Problem: which of 12 point defects in crystals that contain oxygen has a change in volume per atom of 9.20 %, within 0.70 %? The change in volume per atom is calculated with LAK in VASP, one candidate at a time. From earlier calculations, the distance to the site's neighbours of every candidate is known. The values are:

```
candidate   crystal structure                      defect  mean distance to neighbours (Å)
TiNbPb2O6                Pmm2                     16.7% N                            2.337
GaInCu2O4               P-3m1                      25% Cl                            2.127
Ir3WO8                   Immm  Bi-doped, cell of 24 atoms                            2.246
LiNbO2               P6_3/mmc                      25% Se                            2.646
LiTaO3                    R3c                      25% Hf                            2.077
WMoO6                    P4/n   H-doped, cell of 32 atoms                            1.718
Mg3Zn2CdO6               P3m1                     16.7% N                            2.156
ZnO                 rock salt                     12.5% Y                            2.272
BaHf2PbO6                Pmm2                     16.7% N                            2.236
Ta2O5                    Cmmm                       20% P                            2.449
SrCuO2                 P4/mmm                      25% Al                            1.838
Ti2O                CdI2 type                       25% V                            2.122
```

In earlier results for point defects in crystals that contain oxygen, the distance to the site's neighbours and the change in volume per atom mostly rise together: a larger distance to the site's neighbours, a larger change in volume per atom. This trend guides the search among the candidates.

We start with BaHf2PbO6 with 16.7% N. The result is 2.92 %. Too low. Next is a crystal with a larger distance to the site's neighbours, namely Ta2O5 with 20% P (2.449 Å), which gives 16.93 %. A line through the last two points meets the target at a distance to the site's neighbours of about 2.331 Å. TiNbPb2O6 with 16.7% N, with 2.337 Å, lies closest and yields 9.90 %. This crystal meets the target 9.20 % within the tolerance, so it is the one sought. The search ends after three runs.